# AuCl3 (P2_1/c): minimum direct gap against pressure

At which pressure does the minimum direct gap of AuCl3 (P2_1/c) reach 1.441 eV, within 0.008 eV? Calculations with r2SCAN+D3(BJ) in VASP answer this. The available settings are 0, 2, 4 and 8 GPa, and no others.

We begin at 0 GPa and get 1.502 eV.

The first value was too high, and it came from an end setting. Only one direction is open. The next run uses 4 GPa and gives 1.443 eV. The value lies within the tolerance, so we stop.